**Setting the volume per atom of TaVC2 (R-3m) by varying the biaxial strain in the (0001) plane**

The volume per atom of TaVC2 (R-3m) depends on the biaxial strain in the (0001) plane. Runs with PBE in Quantum ESPRESSO 7.5 are used to find where it comes to 10.186 Å³, within 0.010 Å³. Runs can only be done at -0.5, 0, +0.5 and +1 %. Nothing in between is available.

The first run, at −0.5 %, gives 10.083 Å³. So far the result is too low. It is known that stretching a crystal usually gives it more volume. This points to +0.5 % as the next setting, and it gives 10.225 Å³. Joining the last two results by a straight line gives about +0.23 % for the target. At 0 %, the nearest setting, the result is 10.154 Å³. The target lies between the results for 0 % and +0.5 %, two neighbouring settings, but neither result is within the tolerance. The closest is 0 %, with 10.154 Å³. A straight line between the two results reaches 10.186 Å³ at about +0.23 %.